# Tuning the mean nearest-neighbour distance of In6TeSe3S2 (single layer) by share of In replaced by Al

The mean nearest-neighbour distance of In6TeSe3S2 (single layer) is to reach 2.4120 Å, within 0.0040 Å, by choice of the share of In replaced by Al. Runs use r2SCAN+D4 in the unnamed plane-wave code. Calculations can be run at 0, 16.7, 66.7, 83.3 and 100 % only.

The search starts at 83.3 %, with a result of 2.4215 Å. This is too high, and one run does not show which way to go. A second run at 16.7 % gives 2.5335 Å. Moving the other way, to 100 %, gives 2.4116 Å. This meets the target within the tolerance. The search ends after three runs. By interpolation, exactly 2.4120 Å corresponds to about 99.3 %.